We want a volume per atom of 9.91 Å³ for IrO2 (rutile), within 0.02 Å³. The setting to change is the biaxial strain in the (001) plane. All runs are LDA calculations in SIESTA 5.4.2. The available settings are -2.25, -1.5, -0.75 and 0 %. Runs at any other setting are not possible.

The first run, at 0 %, gives 10.23 Å³. From physics we know that stretching a crystal usually gives it more volume. The current value is too high, so we move to -1.5 %. The result is 10.03 Å³. Fit a straight line to the last two points. It predicts the target at about -2.40 %. So we try -2.25 %, which gives 9.92 Å³. This is close enough to 9.91 Å³. The search ends after three runs.